Task: find which of 9 sulfur-doped crystals has a substitution energy of -1.05 eV, within 0.20 eV. Substitution energy calculated one candidate at a time with r2SCAN in VASP. Known values of change in volume per atom from previous calculations, per candidate:

\begin{tabular}{lrrr}
\hline
candidate & crystal structure & defect & change in volume (\%) \\
\hline
Mg2BeCd2Te5 & R3m & S-doped, cell of 30 atoms & -2.600 \\
ZrHfCN & R3m & S-doped, cell of 28 atoms & 2.710 \\
GeSn2Te2Se & P3m1 & S-doped, cell of 24 atoms & -1.491 \\
Hf2Ti2CN3 & P4/mmm & S-doped, cell of 32 atoms & 3.026 \\
Ta2WMoC4 & Amm2 & S-doped, cell of 24 atoms & 2.827 \\
Zr3O & R-3c & S-doped, cell of 32 atoms & 2.591 \\
SiC & P6\_3mc & S-doped, cell of 32 atoms & 3.573 \\
Hf3CN2 & P2/m & S-doped, cell of 24 atoms & 3.791 \\
AlIn2Sb2As & P3m1 & S-doped, cell of 24 atoms & -1.716 \\
\hline
\end{tabular}

The choice of candidates relies on earlier results for sulfur-doped crystals, in which a larger change in volume per atom has mostly come with a higher substitution energy.

Began with S-doped AlIn2Sb2As, which gives -0.47 eV. Above target. The next candidate, S-doped Mg2BeCd2Te5, has a smaller change in volume per atom of -2.600 % and returns -0.92 eV. Result for S-doped Mg2BeCd2Te5: -0.92 eV. Within tolerance. Search ends.